Calculations with HSE06 in the unnamed plane-wave code were used to determine at which share of In replaced by Y the lattice parameter a of In2O3 (R-3c) comes to 5.70 Å, within 0.01 Å. Runs are available at 0, 25, 50, 75 and 100 % and at no other settings, which means the setting in question can only be one of these.

Starting at 100 %, the calculation gives 5.77 Å. The first run sat at one end of the available settings, and its value came out too high. That left settings on one side only, so the search moved to 50 %, which gave 5.63 Å. A linear estimate from the last two results places the target near 75 %. The closest setting available is 75 %, where the value is 5.70 Å. This lies within the tolerance, so the search ends here after three runs.